In this exercise, the minimum direct gap of 8 crystals of space group P6_3/mmc is calculated candidate by candidate with SCAN in GPAW 26.7.0, until one is found at 0.918 eV within 0.100 eV. The crystal structures used here had previously been relaxed with PBE. We have at our disposal the mean atomic mass of each candidate, listed in the table below.

```
candidate  mean atomic mass (u)
AlCuO2                     30.6
MgO                        20.2
NaNbO2                     37.0
NaNbSe2                    68.5
CuScO2                     35.1
GaCuO2                     41.3
AlN                        20.5
InCuO2                     52.6
```

For crystals of space group P6_3/mmc, earlier results indicate that the minimum direct gap is mostly smaller where the mean atomic mass is higher. The choice of candidate is guided accordingly.

The first candidate is AlN. Its minimum direct gap comes out as 3.796 eV.

The value lies above the target, which points to a crystal with a higher mean atomic mass. For InCuO2, with 52.6 u, the result is 0.977 eV.

This crystal is therefore the one sought, and the search ends here.